Task: search 12 crystals that contain phosphorus for an estimated Vickers hardness of 5.2 GPa within 0.3 GPa, running PET-OMat-S in UPET 0.3.1 for one candidate at a time. Below, formation energy for each candidate, taken from earlier calculations.

```
candidate       structure  formation energy (eV/atom)
In5As4P               R3m                     -0.2291
AlIn4As3P2            R3m                     -0.2616
Al4PN3               Amm2                     -0.9547
Al2AsP              P-4m2                     -0.5482
AlGa2SbP2           I-4m2                     -0.3378
GaIn2P3              P3m1                     -0.2651
Al3Ga2In3As2P6         P1                     -0.3936
Al4PN3               P3m1                     -1.0266
Al3As2P              Imm2                     -0.5265
AlIn4P5              Imm2                     -0.3060
GaB5As3P3            P3m1                     -0.0931
Al3GaIn2P6           P3m1                     -0.4312
```

For crystals that contain phosphorus, earlier results show that those with a higher formation energy mostly have a lower estimated Vickers hardness, so the choice follows formation energy.

We start with AlGa2SbP2: 5.6 GPa.

To bring the value down, we choose a higher formation energy. AlIn4P5 has -0.3060 eV/atom and gives 5.2 GPa.

Its value matches 5.2 GPa within the tolerance, so this is the crystal looked for.